## Finding the biaxial strain in the (001) plane at which TiSi2 (Fddd) reaches the wanted volume per atom

The task is to find the biaxial strain in the (001) plane giving TiSi2 (Fddd) a volume per atom of 14.11 Å³, to within 0.03 Å³. Runs are done with WC in SIESTA. At present, runs can be done only at 0, +0.75, +1.5 and +2.25 %.

At +1.5 %, the first run gives 14.28 Å³. So far the result is too high, and stretching a crystal usually gives it more volume. The search therefore moves to 0 %, giving 13.92 Å³.

A straight line through the last two runs reaches the target at about +0.79 %. The nearest available setting, +0.75 %, gives 14.10 Å³. This is close enough to the target, and the search ends after three runs.